At which biaxial strain in the (001) plane does the in-plane stress of CoPd3Si4 (Pm) come to 6.17 GPa, within 0.60 GPa? Calculations with PBEsol, carried out in the unnamed plane-wave code, are used to answer this. Runs are possible at -2.4, -1.2, +1.2 and +2.4 %, and at no intermediate or other setting.

At -2.4 %, the first calculation yields -6.60 GPa. The result so far is too low, and since more stretching needs more tensile stress, the setting -1.2 % is the appropriate next step. It gives -3.21 GPa. Taking the last two runs and assuming a straight line, the target is expected near +2.1 %. The nearest possible setting is +2.4 %, and it gives 5.82 GPa. The target is thus met within the tolerance, and the search concludes after three runs.